# Si3N4 (Fd-3m): matching a target formation energy by adjusting the share of Si replaced by Ge

We want to find the share of Si replaced by Ge that brings the formation energy of Si3N4 (Fd-3m) to -0.686 eV/atom, give or take 0.050 eV/atom, using PET-OMAD-S in UPET. Runs can be done at 0, 33.3, 50, 83.3 and 100 %, but not at any setting in between or beyond.

A first calculation at 100 % yields -0.151 eV/atom.

Starting at one end of the range gave a value above what we want. From here the search can only go one way, so we try 50 %. The result is -0.691 eV/atom. This result is close enough, so no further runs are needed.